Take 10 crystals that contain sodium. We look for a refractive index of 2.17, with a tolerance of 0.03. We calculate one crystal after another with r2SCAN+D3(BJ)-ATM in the unnamed plane-wave code. First, the known values. Earlier calculations give each candidate's band gap, as listed here.

| candidate | band gap (eV) |
|---|---|
| NaCl (rock salt) | 6.06 |
| NaLuSeS (I4_1md) | 2.27 |
| NaF (rock salt) | 7.37 |
| NaYO2 (R-3m) | 5.15 |
| NaNbO3 (R3m) | 2.83 |
| NaH (rock salt) | 4.45 |
| NaI (rock salt) | 4.53 |
| NaMgF3 (cubic perovskite) | 7.11 |
| NaBr (rock salt) | 5.06 |
| KNaNb2O6 (R3m) | 2.73 |

We can lean on earlier results for crystals that contain sodium. In those, the refractive index is mostly lower where the band gap is larger. So we pick candidates with that in mind. We start with NaH. The result is 1.70. We fell short. So we pick NaLuSeS, which has a smaller band gap of 2.27 eV. The result is 2.37. Fit a line through the two latest results. It suggests a band gap of roughly 2.92 eV. Among the rest, NaNbO3 is closest with 2.83 eV. That gives 2.18. That result falls inside the tolerance. The search ends here with this crystal, after three runs.